This report tracks a search for the pressure that brings the lattice parameter a of AgCl (rock salt) to 5.2345 Å within 0.0060 Å, using LDA in VASP 6.6.1. Calculations can be run at 0, 2, 4 and 6 GPa and at no other settings.

We start at 0 GPa and obtain 5.3579 Å.

So far the result is too high, and pressure usually shortens the lattice parameters. The search therefore moves to 4 GPa, giving 5.2687 Å.

A straight line through the last two runs reaches the target at about 5.5 GPa. The nearest available setting, 6 GPa, gives 5.2317 Å.

The result meets the target of 5.2345 Å within tolerance, and the search is complete.